Al3Ga3Bi2Sb3As (Cm), volume per atom. Want 28.244 Å³, within 0.100 Å³. Will scan pressure. PBE calculations in VASP. Settings are limited to 0, 1.5, 3, 4.5 and 6 GPa. Other values cannot be run.

At 0 GPa the value is 29.905 Å³.

So far the value is too high. We know that pressure lowers the volume per atom. That points to 3 GPa, which gives 28.185 Å³. This is within the tolerance of the target. The search ends.